At which pressure does the lattice parameter a of AlGa2P3 (Cm) come to 14.1828 Å, within 0.0100 Å? This is determined below with WC in SIESTA. The settings considered here are restricted to 0, 1, 2, 3 and 4 GPa.

At 2 GPa, a value of 14.2778 Å is obtained.

It is known that pressure usually shortens the lattice parameters. With the current value too high, the calculation was therefore repeated at 4 GPa, which yielded 14.1811 Å.

This lies within the tolerance, and the search was concluded after two runs.